### Locating the biaxial strain in the (110) plane at which GaAlN2 (P-4m2) attains a prescribed band gap

For GaAlN2 (P-4m2), the aim is to find the biaxial strain in the (110) plane at which the band gap comes to 2.821 eV within 0.010 eV. Calculations with PBEsol, carried out in VASP, settle the matter. Only the settings -1.5, 0, +1.5 and +3 % are open to calculation, which means that the value in question has to be located within this fixed set.

The search opens with a run at 0 %, which gives 2.799 eV.

The value is below the target, and a single run leaves open which way to go. A further run is therefore made at −1.5 %, with the result 2.848 eV.

The search ends without a setting that meets the tolerance. The neighbouring settings −1.5 % and 0 % give results on either side of 2.821 eV, but neither lies close enough to it. The nearer of the two is 0 %, with 2.799 eV, and a straight line between the two results reaches 2.821 eV at about −0.7 %.